**Identification of a crystal with a prescribed formation energy among crystals of space group Cm**

Which of 12 crystals of space group Cm has a formation energy of -0.227 eV/atom, within 0.030 eV/atom, is examined here with r2SCAN+D4 in VASP 6.6.1, the formation energy being calculated for one candidate at a time.

The mean nearest-neighbour distance of each candidate, known from earlier calculations, is listed in the following table.

\begin{tabular}{lr}
\hline
candidate & mean nearest-neighbour distance (Å) \\
\hline
Al4AsN3 & 1.965 \\
Al5GaAs5P & 2.421 \\
MgCd2Te2Se & 2.669 \\
Al4SbN3 & 1.964 \\
GaSb3Te2Se4 & 2.728 \\
Al5InAs5P & 2.442 \\
GaSb3Te2S4 & 2.587 \\
Si2Te3S & 2.335 \\
Si2TeS3 & 2.196 \\
Al4PN3 & 1.952 \\
Al5SbAs5P & 2.444 \\
GaSb3Te2Se2S2 & 2.646 \\
\hline
\end{tabular}

For crystals of space group Cm, it is known from earlier results that the formation energy is mostly higher where the mean nearest-neighbour distance is larger. This relation served as a guide in the search.

For MgCd2Te2Se, the first crystal calculated, the formation energy comes out as -0.787 eV/atom.

To raise the result, a crystal with a larger mean nearest-neighbour distance is selected: GaSb3Te2Se4 (2.728 Å). Its calculation yields -0.255 eV/atom.

The target of -0.227 eV/atom is reached within the tolerance, and the search was completed after two runs with this crystal.